Which of 10 crystals that contain aluminium has a minimum direct gap of 0.8 eV, within 0.1 eV? To answer this, candidates are calculated one after another with PBE in FLEUR. The crystal structures had been relaxed with PBEsol before these calculations.

Below, the table lists the mean atomic mass of each candidate, which is already known.

| candidate | structure | mean atomic mass (u) |
|---|---|---|
| Y2AlInN4 | P3m1 | 47 |
| AlB3P2N2 | P3m1 | 19 |
| Y6ScAlN8 | P2/m | 45 |
| Al5InAg6O12 | P-31m | 45 |
| AlTlSe2 | I4/mcm | 97 |
| Al3SbAs2 | P3m1 | 59 |
| AlIn2N3 | Imm2 | 50 |
| MgAl2S4 | spinel | 30 |
| AlGa2P3 | P3m1 | 43 |
| Al6P5N | P31m | 28 |

Earlier results for crystals that contain aluminium show that those with a higher mean atomic mass mostly have a smaller minimum direct gap. This was used to guide the choice of the next candidate.

For the first candidate, AlTlSe2, the result is 0.4 eV. This is too low, so a crystal with a lower mean atomic mass is next: Al3SbAs2, whose mean atomic mass is 59 u. It gives 0.7 eV. The search stopped here, since this crystal gives the required value within the tolerance.